The target is a volume per atom of 37.0 Å³, with a tolerance of 0.6 Å³. There are 13 crystals that contain barium to choose from. Each volume per atom comes from a SevenNet-l3i5 calculation in SevenNet. The mean atomic masses of all candidates are known in advance. They are shown below.

| candidate | mean atomic mass (u) |
|---|---|
| Ba2ScTiO6 (Fm-3m) | 46.3 |
| BaLiScTeO6 (F-43m) | 41.3 |
| Ba3Zr2TiO9 (P-3m1) | 52.4 |
| BaSrCdP2 (Cmc2_1) | 79.9 |
| Ba2TiCrO6 (P4/mmm) | 47.1 |
| Ba2NbInO6 (P4/mmm) | 57.8 |
| BaCaTiO4 (I4mm) | 41.3 |
| BaBiO3 (cubic perovskite) | 78.9 |
| Ba2SrZr2Nb2O12 (R-3m) | 48.6 |
| Ba2TiNbO6 (P4/mmm) | 51.1 |
| Ba3Zr2Te7 (I4/mmm) | 124.0 |
| BaSn3Pb2O9 (P4/mmm) | 70.1 |
| BaCaHf2O6 (Pmm2) | 63.0 |

For crystals that contain barium, earlier data link mean atomic mass and volume per atom. A higher mean atomic mass mostly comes with a larger volume per atom. The search follows this link.

The first candidate is BaCaTiO4. Its volume per atom comes out as 14.4 Å³. The value falls short of the target. The search moves to a higher mean atomic mass. Ba3Zr2Te7 has 124.0 u and gives 37.3 Å³. The result is within the tolerance of the target. This crystal is the answer, found after two runs.